Which share of N replaced by C gives ZrN (rock salt) a mean nearest-neighbour distance of 2.2929 Å, within 0.0030 Å? Calculations with PBEsol in VASP settle this. We can run the calculations only at 0, 25, 50, 75 and 100 %.

The first run, at 75 %, gives 2.3215 Å. The value is too high. With only one run we cannot tell the direction, so a second run at 100 % follows and gives 2.3357 Å. Fitting a straight line to the last two runs puts the target near 25 %. We take 25 %, the closest setting, which yields 2.2920 Å. This meets the target of 2.2929 Å within the tolerance, which ends the search after three runs.

The following table collects the runs described above in the order in which they were carried out.

| share replaced (%) | mean nearest-neighbour distance (Å) |
|---|---|
| 75 | 2.3215 |
| 100 | 2.3357 |
| 25 | 2.2920 |